Target for NaLi2Sc3N3Cl3 (Cm): a volume per atom of 15.306 Å³, within 0.040 Å³. I vary the biaxial strain in the (010) plane and calculate each setting with PET-OMat-S in UPET 0.3.1. The settings available to me are -1.2, 0, +1.2 and +2.4 %, and no others.

First run at -1.2 %: 15.002 Å³. The value so far is too low. Since stretching a crystal usually gives it more volume, I moved to 0 %, which gives 15.296 Å³. This is close enough to 15.306 Å³, and the search ends.